**Finding a target band gap among crystals of space group P3m1**

Which of 11 crystals of space group P3m1 has a band gap of 4.6 eV, within 0.1 eV? The band gap is calculated for one candidate at a time, with PBEsol+U in VASP. All structures were first relaxed with r2SCAN, and the calculations were then performed on them. The candidates and their known mean atomic mass are as follows.

| candidate | mean atomic mass (u) |
|---|---|
| TiSi2GeO8 | 25.39 |
| Si2GePbO8 | 38.67 |
| MgZnSeS | 50.18 |
| Cd4Hg2Se3S3 | 98.66 |
| Mn2Cd4Se3S3 | 74.38 |
| Hg6Te3Se2S | 148.03 |
| Zn2Cd4Se3S3 | 76.12 |
| Mg2Cd4Se3S3 | 69.28 |
| Cd4Pb2Se3S3 | 99.76 |
| Zn2CdSe2S | 72.20 |
| Zn5CdS6 | 52.64 |

Earlier results for crystals of space group P3m1 show that those with a higher mean atomic mass mostly have a smaller band gap. This guides the choice of the next candidate.

The calculation for Mn2Cd4Se3S3, the first candidate, yields 0.5 eV. Since the value lies below the target, Si2GePbO8 follows, with its lower mean atomic mass of 38.67 u. It yields 0.9 eV. The result falls short of the target. The next candidate therefore has a lower mean atomic mass: TiSi2GeO8 (25.39 u), which gives 4.7 eV. Since this is within the tolerance, this crystal is the one that was looked for.